We wish to determine the strain along [1-100] under uniaxial stress that brings the band gap of InSe (R3m) to 1.78 eV, to within 0.01 eV. The calculations are made in VASP 6.6.1 with TASK. The crystal structures used here had previously been relaxed with HSE06+D3. The available settings are limited to -3, -2, -1 and 0 %, and the answer must be sought among these.

At −1 %, the calculated value is 1.66 eV. The value is below the target, but one run alone does not show which way to move. A second run at −3 % yields 1.78 eV. Since this value is close enough to the target of 1.78 eV, the search is complete. It took two runs.